The question considered here is at which number of layers the minimum direct gap of SnSe2 (CdI2 type) reaches 1.850 eV, to within 0.020 eV. It is answered by calculations with GLLB-SC in GPAW 26.7.0. All structures used here were first relaxed with PBE+D3(BJ). Calculations can be performed only at the following settings: 1, 2, 3 and 5 layers.

A first calculation at 2 layers yields 1.616 eV. This is too low. Since a single run does not show in which direction to proceed, a second run is made at 5 layers. It gives 1.439 eV. Since the result departed further from the target, the setting is moved the other way, to 1 layer, which yields 1.854 eV. The deviation from the target is within the tolerance, and the search ends here.